The task is to pick, from 15 crystals that contain aluminium, a crystal whose band gap is 3.336 eV, within 0.100 eV. The band gap is computed with PW91 in PySCF, one candidate after another. The atomic positions and cell shapes were taken from a prior PBE relaxation. Each candidate's mean atomic mass is known beforehand and shown below.

| candidate | structure | mean atomic mass (u) |
|---|---|---|
| Al2AsP | Pmc2_1 | 40 |
| Al4BiAs3 | P-4m2 | 68 |
| Al2SbAs | Pmc2_1 | 63 |
| Al2InP3 | Pmm2 | 44 |
| Al3BN4 | P-43m | 18 |
| Al2SbP | P3m1 | 52 |
| Al2In2SbAs2P | Pmm2 | 73 |
| AlInAs2 | P-4m2 | 73 |
| RbKAl2Ge2O8 | P3 | 32 |
| Al2InP3 | P3m1 | 44 |
| AlN | zinc blende | 20 |
| Al5W | P6_322 | 53 |
| Al6Sb3As2P | P31m | 59 |
| Al6Sb3AsP2 | P31m | 55 |
| AlSb | zinc blende | 74 |

Earlier results for crystals that contain aluminium suggest that a higher mean atomic mass usually goes with a smaller band gap, and we use that to guide the choice. The first candidate, Al2InP3 (P3m1), gives 1.370 eV. Since the result is too low, I moved to a crystal with a lower mean atomic mass, namely Al3BN4 (18 u), which gives 3.414 eV. That is within tolerance, so this crystal is the answer to the search.